### Transverse strain of GaN (zinc blende) as a function of strain along [110] under uniaxial stress

For GaN (zinc blende), the strain along [110] under uniaxial stress that gives a transverse strain of 0.174 % within 0.040 % is determined with HSE06, using VASP. Calculations can be carried out at -1.6, -0.8, +0.8 and +1.6 % and at no other settings.

The search is started at +1.6 %, where -0.395 % is obtained.

The value obtained so far is too low. Since a crystal that is stretched in one direction usually shrinks across it, -0.8 % was run next, and 0.197 % was obtained. The tolerance is met, and the search is concluded after two runs.